## Finding the biaxial strain in the (0001) plane that gives BN (wurtzite) a chosen minimum direct gap

PBE calculations in VASP 6.6.1 are used to find the biaxial strain in the (0001) plane at which the minimum direct gap of BN (wurtzite) equals 8.027 eV to within 0.020 eV. Runs are available at 0, +0.5, +1 and +1.5 % and at no other settings.

A first calculation at +1 % returns 8.073 eV. This is too high. With a single run we cannot tell which direction to move, so a second run is made at +1.5 %. It gives 7.989 eV. The search ends without a match. The target of 8.027 eV falls between the results of +1 % and +1.5 %, which are adjacent among the available settings, yet neither comes within the tolerance. Of the two, +1.5 % is closer, at 7.989 eV, and linear interpolation puts the target near +1.27 %.